Target: a band gap of 2.04 eV for KTaO3 (cubic perovskite), within 0.01 eV. Setting varied: biaxial strain in the (001) plane. Method: PBE in VASP. The data set covers -2, -1, 0, +1 and +2 % and no other settings.

Run 1 is at 0 %. The result is 2.11 eV. This is above the target, and the direction is not yet known. The next run is at +2 % and gives 1.98 eV. A straight line through the last two runs reaches the target at about +1.1 %. The nearest available setting is +1 %. It gives 2.04 eV. That is within the tolerance. In total the search took three runs.